For CuAg2Sn (Pmn2_1), the density depends on pressure. Which value gives 11.1 g/cm³, within 0.1 g/cm³? PBEsol calculations in SIESTA 5.4.2 decide. Only a limited set of settings is available. It consists of 0, 5, 10, 15 and 20 GPa.

The search begins at 0 GPa, with a result of 9.7 g/cm³. Here the result is too low. It is known that pressure raises the density. Following this, we try 10 GPa. It yields 10.5 g/cm³. Closer, but not there. A run further on, at 15 GPa, gives 10.8 g/cm³. Draw a straight line through the last two results. It hits the target at about 20.0 GPa. We run the nearest setting, 20 GPa, and get 11.1 g/cm³. This is within the tolerance. The search ends.